**Selection among films with (100) faces that contain phosphorus by ionisation energy**

The search covers 11 films with (100) faces that contain phosphorus. Target: an ionisation energy of 4.61 eV, tolerance 0.04 eV. Each candidate is calculated separately with PBE in GPAW. Known band gaps of the candidates, from earlier calculations, are as follows.

```
candidate       crystal structure    film  band gap (eV)
In3Sb2P(100)                I-4m2   6.8 Å          0.216
Al2AsP(100)                 P-4m2   9.9 Å          0.846
BaZnPF(100)                P4/nmm   6.3 Å          0.822
In5AsP4(100)                 Imm2   8.5 Å          1.133
Al2InP3(100)               Cmc2_1  17.9 Å          1.696
KLi2PS4(100)                I-42m  13.0 Å          2.463
Al2InAs2P(100)               Imm2   8.2 Å          1.236
GaIn2As2P(100)               Imm2   8.4 Å          1.080
Ga6AsP5(100)                   C2   5.9 Å          0.437
AlIn4P5(100)                 Imm2   6.2 Å          0.766
Al5As2P3(100)                Imm2   5.9 Å          0.308
```

Within films with (100) faces that contain phosphorus, earlier results link a larger band gap to a higher ionisation energy in most cases. The selection relies on this.

The first candidate is Al2InP3(100), with an ionisation energy of 5.63 eV.

Since the value exceeds the target, Ga6AsP5(100) is chosen next for its smaller band gap of 0.437 eV. Result: 5.25 eV.

The result is above the target, so the next candidate has a smaller band gap: In3Sb2P(100), at 0.216 eV. It gives 4.61 eV.

This crystal is the one sought. The search is complete.